Calculations with PET-MAD-S 1.6+D3(BJ) in UPET, one candidate at a time, are to find which of 9 crystals that contain fluorine has a lattice thermal conductivity at 300 K of 18 W/(m K) within 1 W/(m K).

The table gives the known mean atomic mass of each candidate.

| candidate | structure | mean atomic mass (u) |
|---|---|---|
| CaF2 | fluorite | 26 |
| LiF | rock salt | 13 |
| SrF2 | fluorite | 42 |
| RbMgF3 | cubic perovskite | 33 |
| BaF2 | fluorite | 58 |
| KMgF3 | cubic perovskite | 24 |
| NaF | rock salt | 21 |
| CsMgF3 | cubic perovskite | 43 |
| AlF3 | R-3c | 21 |

Among crystals that contain fluorine, a higher mean atomic mass has mostly come with a lower lattice thermal conductivity at 300 K in earlier results, which guides the selection. The calculation for CaF2, taken first, yields 10 W/(m K). Since the result is too low, LiF is taken next, with its lower mean atomic mass of 13 u. It gives 18 W/(m K). The result meets the target of 18 W/(m K) within the tolerance, so this is the crystal sought.